# Searching crystals that contain oxygen for a crystal with a wanted minimum direct gap

Using the unnamed code with r2SCAN+D3(BJ)-ATM, we calculate the minimum direct gap of 13 crystals that contain oxygen, one at a time, until one reaches 4.92 eV within 0.20 eV.

We start from the formation energy of the candidates, as found in earlier calculations.

```
candidate  structure  formation energy (eV/atom)
YV2GaO8          I-4                      −2.678
ScNbO4         P-4m2                      −3.258
La2O3          P-3m1                      −3.723
BaTiAl2O6        R32                      −2.976
SrCaTi2O6       Cmmm                      −3.472
H4C9N2O         C2/m                      −0.070
Ga3InO6          R-3                      −2.010
ZrHfO4          P2/c                      −3.749
P4S3O3            C2                      −0.826
GaInO3           R32                      −1.939
GaInAg2O4       C2/m                      −1.320
LaAgSO          P3m1                      −1.950
WSi3O8          Immm                      −2.502
```

For crystals that contain oxygen, earlier results suggest that the minimum direct gap is mostly smaller where the formation energy is higher, and the search follows this trend.

YV2GaO8 comes first, and its minimum direct gap is 2.28 eV.

Since the value falls short, we try ZrHfO4, whose formation energy is lower at −3.749 eV/atom. It gives 4.79 eV.

This crystal is the one we were looking for, and the search ends here after two runs.